For PdSn (Pnma), we search for the biaxial strain in the (100) plane that gives a volume per atom of 19.81 Å³, within 0.03 Å³, using r2SCAN as implemented in VASP 6.6.1. We compute this quantity only at -2, -1, 0, +1 and +2 %.

Starting at -1 %, we obtain a value of 19.38 Å³.

So far the value is too low. The known trend that stretching a crystal usually gives it more volume points toward 0 %, and the run there produces 19.52 Å³.

The straight line through the two most recent points crosses the target at roughly +2.1 %. Running at +2 %, as close as the settings allow, gives 19.80 Å³.

This result lies within the tolerance, and the search ends.

For reference, the table below gives each run in chronological order.

| strain (%) | volume per atom (Å³) |
|---|---|
| -1 | 19.38 |
| 0 | 19.52 |
| 2 | 19.80 |